Here I determine the strain along [0001] under uniaxial stress at which Mo2As2O (R-3m) reaches a volume per atom of 20.45 Å³, within 0.04 Å³, by calculation with r2SCAN in GPAW. For the calculations, I am limited to -1.5, 0, +1.5 and +3 %.

I start at 0 %, which gives 19.97 Å³. +3 % is the next setting I try, because the value is too low and stretching a crystal usually gives it more volume. It yields 20.47 Å³. This satisfies the tolerance, so no further run is needed. Interpolation between the runs places exactly 20.45 Å³ near +2.88 %.